Screening crystals of space group Fm-3m for a specified elastic constant C44

Which of 12 crystals of space group Fm-3m has an elastic constant C44 of 11.4 GPa, within 1.0 GPa? The elastic constant C44 is calculated for one candidate at a time with PBEsol in VASP.

The table lists the mean nearest-neighbour distance of every candidate, taken from earlier calculations.

```
candidate   mean nearest-neighbour distance (Å)
Cs2NaYF6                                   2.39
Cs2NaYCl6                                  2.85
Sr6TiO8                                    2.28
Cs2CdPbH6                                  2.29
Tl2PtCl6                                   2.56
Ca2FeH6                                    1.78
Cs2VPbCl6                                  2.74
Rb2TeBr6                                   2.94
Cs2NaYBr6                                  3.01
La2MnGa6                                   2.65
Cs2YAgCl6                                  2.84
Cs2AgAsCl6                                 2.74
```

Among crystals of space group Fm-3m, a larger mean nearest-neighbour distance mostly goes with a lower elastic constant C44, according to earlier results. The search uses this. First calculated: Rb2TeBr6, at 8.0 GPa. The value is below the target, so Cs2NaYCl6 comes next. Its mean nearest-neighbour distance, 2.85 Å, is smaller, and its result is 8.9 GPa. A linear estimate from the last two results gives a mean nearest-neighbour distance of about 2.60 Å. The closest remaining candidate is Tl2PtCl6 (2.56 Å), which yields 11.3 GPa. This crystal meets the criterion, so no further candidates are checked.